Screening crystals that contain lanthanum for a target band gap

The task is to find which of 16 crystals that contain lanthanum has a band gap of 3.336 eV, within 0.100 eV. The band gap is calculated for one candidate at a time with PBEsol in GPAW. Structural relaxation preceded the calculations and was carried out with PBE. The following table lists the mean atomic mass, already known, for each candidate.

```
candidate    structure  mean atomic mass (u)
CaLaAlO4          I4mm                  38.6
LaLuAl2O6        I-42m                  46.4
La2CrAlO6          R-3                  45.3
LaTaPb2O6         Amm2                  83.0
LaTiFe4Si4        C2/m                  52.2
Li6LaYAs4         P2/m                  47.4
LaSc2BO6           R32                  33.6
LaNi3Pb2        P6/mmm                 121.6
KLaPt2Sb2         Pmm2                 135.3
LaGaSe3           Imma                  89.1
LaIn3       Cu3Au type                 120.8
LaTi2AgO6       P4/mmm                  43.9
LaNi2P2         I4/mmm                  63.6
La2GaCd           Amm2                 115.0
LaYAl2O6         I-42m                  37.8
LaTa2AlO8           P2                  54.6
```

Earlier results show that for crystals that contain lanthanum the band gap is mostly smaller when the mean atomic mass is higher. The choice of candidates follows this trend. LaGaSe3 is calculated first. Its band gap is 0.000 eV. As the result lies below the target, LaSc2BO6 is chosen next for its lower mean atomic mass of 33.6 u. It yields 3.343 eV. With this result the target of 3.336 eV is met within the tolerance, and the search among the crystals ends here.